For YN (rock salt), we search for the thickness of a film with (001) faces that brings the minimum direct gap to 0.202 eV, within 0.009 eV. Each run uses PBE in CP2K. r2SCAN provides the relaxed crystal structures that these calculations start from. Only the settings 7.4, 12.3, 17.2 and 22.1 Å are available for a run, and the search stays within them.

We start at 22.1 Å and obtain 0.149 eV. The search starts at the end of the available range, but the value there is too low. As a result, every remaining candidate lies on one side, and 17.2 Å comes next. It yields 0.161 eV. The direction is right, the step too small. At 12.3 Å, further along, we obtain 0.199 eV. This meets the target of 0.202 eV within the tolerance, after three runs in total.

We now gather the runs described so far into one table, keeping the order in which they are carried out.

```
thickness (Å)  minimum direct gap (eV)
22.1                             0.149
17.2                             0.161
12.3                             0.199
```